## The work function of films that contain silicon: a screening study

The task is to find, among 13 films that contain silicon, one with a work function of 4.5 eV, within 0.1 eV. Candidates are calculated one after another with PBEsol in VASP 6.6.1. Earlier calculations provide the mean nearest-neighbour distance of all candidates, listed here.

```
candidate	crystal structure	film	mean nearest-neighbour distance (Å)
Co4SiGe(010)	P2_1/m	3.7 Å	2.3749
GdNiSi(100)	P4/nmm	4.0 Å	2.3874
CoNi3Si2(010)	P2_1/m	7.3 Å	2.2784
ZrRuSi2(010)	Pmc2_1	7.1 Å	2.4763
Co2Si(001)	Pnma	3.5 Å	2.2824
PdPtSi(100)	I-4m2	4.0 Å	2.4023
HfTiSi2(100)	Pmn2_1	5.5 Å	2.4764
NbWSi4(100)	C2/m	8.0 Å	2.5499
NiPdSiGe(010)	Pmc2_1	11.8 Å	2.3493
ZrHfSi4(110)	–	7 Å, Hf at the surface	2.5127
Si2C(10-10)	P-3m1	11.1 Å	1.8878
W3Si4Ge2(010)	Fmm2	13.8 Å	2.5537
Ni2SiGe(010)	P2_1/m	8.4 Å	2.2641
```

For films that contain silicon, earlier results suggest that the work function is mostly smaller where the mean nearest-neighbour distance is larger. We use this as a guide.

First, NiPdSiGe(010) is calculated, with a result of 4.3 eV. This is too low, so we move to a crystal with a smaller mean nearest-neighbour distance: CoNi3Si2(010), with 2.2784 Å. It gives 5.0 eV. The result lies above the target, so we pick Co2Si(001), whose mean nearest-neighbour distance of 2.2824 Å is larger. Its result is 4.5 eV. That is within the tolerance, so the search ends with this crystal.